For SiSn (R3m), we look for the biaxial strain in the (0001) plane giving a volume per atom of 26.448 Å³, accepting results within 0.030 Å³. The calculations use PBEsol in VASP. The workflow supports runs at the following settings only: -1.5, -1, -0.5 and 0 %.

Starting at -1.5 % gives a value of 26.244 Å³. Because stretching a crystal usually gives it more volume and the current value is too low, the workflow selects -0.5 % as the next setting. It returns 26.636 Å³. The last two runs, joined by a straight line, point to about -0.98 %. Running at the nearest available setting, -1 %, gives 26.440 Å³. With this value inside the tolerance, the workflow finishes.